### Which of the sulfur-doped crystals has the wanted change in volume per atom

Using SevenNet-l3i5+D3(BJ) in SevenNet 0.13.0, we calculate the change in volume per atom of 15 sulfur-doped crystals one at a time until one reaches 3.281 %, within 0.300 %. From earlier calculations, the distance to the site's neighbours of each candidate is already known, and the values are listed below.

| candidate | crystal structure | defect | mean distance to neighbours (Å) |
|---|---|---|---|
| Ca2H2BrCl | P4mm | S-doped, cell of 24 atoms | 2.814 |
| TiPI | P3m1 | S-doped, cell of 27 atoms | 2.413 |
| HgSe | P3_221 | S-doped, cell of 24 atoms | 2.450 |
| AlGaSbP | R3m | S-doped, cell of 28 atoms | 2.472 |
| MgScGaSnN4 | Pm | S-doped, cell of 32 atoms | 2.420 |
| Ba2MgP2 | Ibam | S-doped, cell of 30 atoms | 2.616 |
| FeSe2 | Pnnm | S-doped, cell of 24 atoms | 2.312 |
| CaCl2 | R-3m | S-doped, cell of 48 atoms | 2.668 |
| Ga5InN6 | R3 | S-doped, cell of 24 atoms | 2.306 |
| InAlN2 | P3m1 | S-doped, cell of 48 atoms | 2.400 |
| BaSi6N8 | Imm2 | S-doped, cell of 30 atoms | 2.115 |
| BiI | C2/m | S-doped, cell of 24 atoms | 2.657 |
| Si3N4 | P31c | S-doped, cell of 28 atoms | 2.156 |
| Y2Ti2O7 | Fd-3m | S-doped, cell of 44 atoms | 2.485 |
| Si2N2O | Cmc2_1 | S-doped, cell of 30 atoms | 2.148 |

To decide which candidate to try, we rely on earlier results for sulfur-doped crystals, in which those with a larger distance to the site's neighbours mostly have a smaller change in volume per atom. The first candidate is S-doped Si3N4, whose change in volume per atom comes out at 2.739 %. As this falls short, the next choice is S-doped BaSi6N8, whose distance to the site's neighbours of 2.115 Å is smaller, and its result is 3.118 %. This crystal satisfies the target of 3.281 %, which ends the search.